# Search for the strain along [010] under uniaxial stress that gives FeCoB2 (Pmn2_1) the wanted uniaxial stress

At which strain along [010] under uniaxial stress does the uniaxial stress of FeCoB2 (Pmn2_1) reach -7.669 GPa, within 0.700 GPa? This was determined with PBEsol calculations in VASP 6.6.1. At -3, -1.5, +1.5 and +3 %, and at no other setting, runs could be performed.

The search begins at +3 %, where the result is 6.591 GPa. The value obtained so far is too high. Since more stretching needs more tensile stress, the next run uses -1.5 %, which gives -3.643 GPa. Next, -3 % is chosen as the available setting nearest to -3.3 %, where a straight line through the last two results meets the target. It gives -8.048 GPa. Since this is within the tolerance, no further runs are needed, and the search is complete after three runs.

Below, the complete set of runs described in this section is given in the sequence in which they were made.

| strain (%) | uniaxial stress (GPa) |
|---|---|
| 3 | 6.591 |
| -1.5 | -3.643 |
| -3 | -8.048 |